The question is at which biaxial strain in the (001) plane the mean nearest-neighbour distance of Bi2S2O (P4/nmm) equals 2.478 Å, to within 0.001 Å. It is answered by HSE06+D3 calculations carried out in VASP. Runs are available only at the following settings: -2.25, -1.5, -0.75 and 0 %.

Run 1, at 0 %: 2.488 Å. The current result is too high. It is known that stretching a crystal usually moves its atoms apart. Accordingly, -0.75 % is chosen next. Result: 2.482 Å. From a linear estimate the target lies at about -1.25 %. At -1.5 %, the nearest available setting, the value is 2.478 Å. The search is terminated: the tolerance is satisfied after three runs.

The following table lists the runs above in the order in which they were made.

```
strain (%)	mean nearest-neighbour distance (Å)
0	2.488
-0.75	2.482
-1.5	2.478
```